A search among crystals that contain copper for a given effective electron mass

The question here is which of 14 crystals that contain copper has an effective electron mass of 1.08 mₑ, within 0.03 mₑ, where the effective electron mass is calculated with mBJ in VASP 6.6.1 one candidate at a time. Structure relaxation was done separately with PBE before the calculations shown here. The table below collects the band gap for every candidate, taken from earlier calculations.

```
candidate           band gap (eV)
Cu2PbO2 (I4_1/amd)           0.81
CuBiO2 (P3m1)                1.01
ScInCu2O4 (P2/m)             1.45
LiCuHgI4 (P222)              0.97
MgCuF3 (P2/m)                2.24
AlInCu2O4 (C2/m)             1.07
AlGa2Cu3O6 (C2/m)            1.44
SrCuF3 (P2/m)                2.99
AlGaCu2O4 (C2/m)             1.59
ScGaCu2O4 (P-3m1)            1.23
GaInCu2O4 (P-3m1)            0.65
K2CuSb (Cmcm)                1.76
CuAgCl2 (P4/mmm)             1.17
NaCuH2S2 (Pccm)              2.74
```

To pick candidates, we rely on what earlier results for crystals that contain copper show: those with a larger band gap mostly also have a larger effective electron mass. The first candidate is Cu2PbO2, and its effective electron mass comes out as 0.41 mₑ. Below target. A candidate with a larger band gap is taken: AlGa2Cu3O6, band gap = 1.44 eV, giving 0.59 mₑ. Because the result is too low, we choose K2CuSb next, whose band gap of 1.76 eV is larger. Its value is 0.50 mₑ. Contrary to the rule of thumb, K2CuSb takes us further from the target, which shows that the band gap alone does not decide the outcome. We carry on from here. Because the result is too low, we choose MgCuF3 next, whose band gap of 2.24 eV is larger. Its value is 1.01 mₑ. Below target. The next choice is NaCuH2S2, with a larger band gap of 2.74 eV. Its result is 0.68 mₑ. The result for NaCuH2S2 moved away from the target, against the rule of thumb, so the band gap is clearly not all that counts. The search continues. Because the result is too low, we choose SrCuF3 next, whose band gap of 2.99 eV is larger. Its value is 1.07 mₑ. This crystal therefore fulfils the search, which ends after six runs.